Question: which of 10 crystals of the CsCl type reaches a Young's modulus of 93.9 GPa, within 10.0 GPa? Candidates are taken one by one and calculated with r2SCAN in VASP 6.6.1.

The mean nearest-neighbour distance of each candidate is known from earlier calculations:

<table>
<tr><th>candidate</th><th>mean nearest-neighbour distance (Å)</th></tr>
<tr><td>KBr</td><td>3.44</td></tr>
<tr><td>GaIr</td><td>2.62</td></tr>
<tr><td>HfRu</td><td>2.79</td></tr>
<tr><td>SrHg</td><td>3.44</td></tr>
<tr><td>TiRu</td><td>2.66</td></tr>
<tr><td>MgTi</td><td>2.90</td></tr>
<tr><td>CsAu</td><td>3.71</td></tr>
<tr><td>AlRu</td><td>2.58</td></tr>
<tr><td>AlPd</td><td>2.64</td></tr>
<tr><td>ZrRu</td><td>2.82</td></tr>
</table>

In previous results for crystals of the CsCl type, the Young's modulus is mostly lower when the mean nearest-neighbour distance is larger. That trend guides which candidate to try.

We start with SrHg. Its Young's modulus comes out as 44.2 GPa. The value falls short, so the next choice is MgTi, with a smaller mean nearest-neighbour distance of 2.90 Å. It comes out at 97.9 GPa. Since this lies within the tolerance, the search ends with this crystal.